Target: formation energy equal to -0.6155 eV/atom within 0.0600 eV/atom, among 10 crystals that contain cadmium. Method PBEsol, code GPAW, one candidate per run.

The mean nearest-neighbour distance of each candidate is known from earlier calculations:

```json
[
  {"candidate": "HgCdSe2 (P3m1)", "mean nearest-neighbour distance (Å)": 2.642},
  {"candidate": "CdHgS2 (Pmn2_1)", "mean nearest-neighbour distance (Å)": 2.527},
  {"candidate": "Zn5CdO6 (R3)", "mean nearest-neighbour distance (Å)": 1.984},
  {"candidate": "TaCdO3 (cubic perovskite)", "mean nearest-neighbour distance (Å)": 2.159},
  {"candidate": "Al3Cd5 (Amm2)", "mean nearest-neighbour distance (Å)": 2.813},
  {"candidate": "Zn3Cd3Se5S (P3m1)", "mean nearest-neighbour distance (Å)": 2.485},
  {"candidate": "CdAl2O4 (spinel)", "mean nearest-neighbour distance (Å)": 1.970},
  {"candidate": "BaCdPF (P4/nmm)", "mean nearest-neighbour distance (Å)": 2.655},
  {"candidate": "Cd10Te8SeS (Pm)", "mean nearest-neighbour distance (Å)": 2.725},
  {"candidate": "Rb2CdPbBr6 (P4/mmm)", "mean nearest-neighbour distance (Å)": 2.979}
]
```

For crystals that contain cadmium, previous results show a trend: larger mean nearest-neighbour distance, mostly higher formation energy. The choice of candidates follows it.

1. First candidate: HgCdSe2, with a formation energy of -0.3927 eV/atom.
2. Since the value is too high, a smaller mean nearest-neighbour distance is needed. CdHgS2, with 2.527 Å, gives -0.4296 eV/atom.
3. Too high, so next a crystal with a smaller mean nearest-neighbour distance: TaCdO3 (2.159 Å), which gives -2.0000 eV/atom.
4. A straight line through the last two results puts the target at a mean nearest-neighbour distance of about 2.483 Å. The closest remaining candidate is Zn3Cd3Se5S (2.485 Å), which gives -0.6005 eV/atom.

That is close enough to -0.6155 eV/atom to be within the tolerance, so this crystal is the one sought.